Aim: to find which of 12 films with (110) faces that contain nitrogen has an electron affinity of 3.523 eV, within 0.070 eV. The electron affinity is calculated with LDA in SIESTA 5.4.2, one candidate at a time. The structures used here come from an earlier relaxation carried out with PBEsol.

Earlier calculations give the following values of band gap for the candidates.

```
candidate        crystal structure                     film  band gap (eV)
AlN(110)                 rock salt                   22.9 Å          1.208
ScN(110)                 rock salt                    9.5 Å          0.300
NaSi2N3(110)                Cmc2_1                   14.3 Å          3.361
Si2N2O(110)                 Cmc2_1                   18.8 Å          3.731
TaNO(110)                     C2/m                   11.1 Å          2.053
MgSiN2(110)                      –  10 Å, Mg at the surface          2.704
Mg2BeSi3N6(110)                  –  10 Å, Be at the surface          2.648
Mg2HgSi3N6(110)                  –  10 Å, Hg at the surface          2.251
NaPN2(110)                   I-42d                   10.5 Å          2.858
GaAlN2(110)                 P4/mmm                   10.3 Å          0.519
ScInN2(110)                 P4/mmm                    9.1 Å          0.147
Mg2Si3GeN6(110)                  –  10 Å, Ge at the surface          2.085
```

Earlier work on films with (110) faces that contain nitrogen shows that a larger band gap is mostly found together with a smaller electron affinity, and this is used to direct the search. The search starts with GaAlN2(110), which gives 4.146 eV. Above target. Next: AlN(110), larger band gap (1.208 eV). Result: 3.563 eV. This crystal meets the target of 3.523 eV, which concludes the search after two runs.